A search was undertaken among 12 crystals of two elements for a minimum optical phonon frequency of 211 cm⁻¹, within 8 cm⁻¹. Candidates are treated individually, with PBE+D3 in SIESTA. The table below records the mean nearest-neighbour distance of the candidates, taken from earlier calculations.

```
candidate,structure,mean nearest-neighbour distance (Å)
InSe,C2/m,2.721
ZnSe,P6_222,2.515
InSe,P6_3/mmc,2.688
InTe,R3m,2.843
AlN,wurtzite,1.897
SnO2,rutile,2.096
InTe,P6_3/mmc,2.843
ZnTe,P6_222,2.699
MgF2,rutile,2.015
Ga2S3,Cc,2.277
ZnS,P6_222,2.389
GaN,wurtzite,1.964
```

For crystals of two elements, a larger mean nearest-neighbour distance has mostly been accompanied by a lower minimum optical phonon frequency in earlier results. This relation is used to direct the search. The first candidate is ZnS, whose minimum optical phonon frequency comes out as 52 cm⁻¹. Since the value falls short of the target, the next candidate was chosen with a smaller mean nearest-neighbour distance. This is AlN, at 1.897 Å, and the result was 238 cm⁻¹. Joining the last two results by a straight line gives a mean nearest-neighbour distance of about 1.968 Å for the target. Among those left, GaN (1.964 Å) is nearest, and its result was 142 cm⁻¹. The search has concluded without a match. On the basis of the results so far and the rule that guided the search, the wanted crystal should have a mean nearest-neighbour distance between 1.897 Å and 1.964 Å, but none of the untried candidates falls in that interval. The closest result was that of AlN, at 238 cm⁻¹.